In this example, runs with PET-OMat-S+D3(BJ) in UPET are made at different settings of pressure until the volume per atom of AlGaAsP (Pmm2) lies within 0.06 Å³ of 20.36 Å³. The admissible settings are 0, 1.5, 3 and 4.5 GPa, and no values between them are computed.

Starting at 3 GPa, the calculation gives 20.72 Å³. The value so far is too high. Since pressure lowers the volume per atom, the next setting is 4.5 GPa, which gives 20.38 Å³. This is within the tolerance, so the search ends.